Sought: the biaxial strain in the (111) plane that gives LaZn (CsCl type) a volume per atom of 25.47 Å³, within 0.06 Å³. All runs were made with PBE in VASP 6.6.1. No settings other than -3, -2, -1 and 0 % were considered in the calculations.

First, a run at -2 % is performed, giving 25.85 Å³.
The next run used -3 %, which gave 25.49 Å³. This setting was chosen on the side indicated by physics, since stretching a crystal usually gives it more volume and the preceding value was too high.
The deviation from the target is within the tolerance. The search was therefore closed.